This section determines the biaxial strain in the (010) plane for which MgCd3Te4 (Cm) has a mean nearest-neighbour distance of 2.787 Å, with a tolerance of 0.002 Å. The calculations were done with CP2K at the LDA level. Permitted settings for the runs: -1.2, 0, +1.2 and +2.4 %.

Run 1 at +1.2 % gives 2.796 Å. So far the value is too high. It is known that stretching a crystal usually moves its atoms apart. The next setting is therefore -1.2 %, which gives 2.773 Å. The linear estimate is +0.3 %. The next run is therefore at 0 %, and it gives 2.786 Å. The result is within the tolerance, so no further runs are needed. Total: three runs.